# Change in volume per atom of Be2C (antifluorite) as a function of pressure

For Be2C (antifluorite), the change in volume per atom depends on pressure. Which value gives -6.70 %, within 0.30 %? RPBE calculations in GPAW decide. Each run must use one of the listed settings. These are 5, 10, 15 and 20 GPa.

At 10 GPa, the first run gives -4.61 %. That is too high. One run does not show which way to go. So a second run follows at 20 GPa. It gives -8.41 %. The linear estimate from the last two runs is 15.5 GPa. Nearest to that is 15 GPa, which gives -6.59 %. This is within the tolerance. The search ends.